Finding the biaxial strain in the (001) plane that gives Fe3Ni (C2/m) a desired maximum atomic spin moment

At which biaxial strain in the (001) plane does the maximum atomic spin moment of Fe3Ni (C2/m) come to 2.61 μB, within a tolerance of 0.01 μB? To answer this, a series of PBEsol calculations was run in SIESTA 5.4.2. Calculations are available only at -1.6, -0.8, 0, +0.8 and +1.6 %, so the answer can be given only in terms of these settings.

The first run, at 0 %, gives 2.48 μB. This is too low, and a single run does not show in which direction the setting should move, so a second run is made at +0.8 %, giving 2.56 μB. A straight line through the last two runs reaches the target at about +1.30 %. The nearest available setting is +1.6 %, which gives 2.61 μB. No further calculation is required, as this result already lies within the tolerance.